# Finding the biaxial strain in the (0001) plane at which AlInCu2O4 (P-3m1) reaches a target maximum zone-centre phonon frequency without LO shift

We want a maximum zone-centre phonon frequency without LO shift of 737.98 cm⁻¹ for AlInCu2O4 (P-3m1), within 0.40 cm⁻¹. The setting to change is the biaxial strain in the (0001) plane. All runs are MACE-MPA-0+D3(BJ) calculations in MACE. We can only run the calculation at -2.4, -1.6, -0.8 and 0 %. No other settings are available.

We start at -2.4 %. The result is 740.65 cm⁻¹. The first run already sat at an end of the range and came out too high. So the search can only move in one direction. We try -0.8 % next. It gives 735.04 cm⁻¹. A straight line through the last two runs reaches the target at about -1.64 %. The nearest available setting is -1.6 %. It gives 737.81 cm⁻¹. The result lies within the tolerance of the target value. We stop.

Each run is shown below, in the order in which it was made.

\begin{tabular}{lr}
\hline
strain (\%) & max. phonon at Γ, no LO shift (cm⁻¹) \\
\hline
-2.4 & 740.65 \\
-0.8 & 735.04 \\
-1.6 & 737.81 \\
\hline
\end{tabular}